### Which of the crystals of space group C2/m that contain oxygen has the wanted density

The target is a density of 5.628 g/cm³, within 0.200 g/cm³. There are 12 crystals of space group C2/m that contain oxygen to choose from. Candidates are calculated one by one, using MACE-MPA-0 in MACE. For each candidate, the mean atomic mass is known in advance. It is shown below.

```
candidate   mean atomic mass (u)
MnCr2AuO4                   52.5
ZrHf2VO8                    52.3
Mg3ZnCd2O6                  38.3
Mg5Zn2O7                    26.0
CaZnO2                      34.4
Hf2Ge3O10                   49.0
Ba2LaNbO6                   60.2
ZrHf2SnO8                   57.9
YAlSi2O7                    25.8
LaCO                        55.6
BaMoP2O8                    35.3
Zr2TiTaO8                   44.9
```

The choice is guided by earlier results. In crystals of space group C2/m that contain oxygen, the mean atomic mass and the density mostly rise together. A higher mean atomic mass points to a higher density.

ZrHf2VO8 is calculated first. The result is 8.146 g/cm³. The value is too high. The next crystal, CaZnO2, has a lower mean atomic mass: 34.4 u. It gives 4.659 g/cm³. Draw a straight line through the last two results. It reaches the target near a mean atomic mass of 39.4 u. The closest remaining candidate is Mg3ZnCd2O6, with 38.3 u. Its result is 5.729 g/cm³. That is close enough to 5.628 g/cm³. So this crystal is the answer. It took three runs.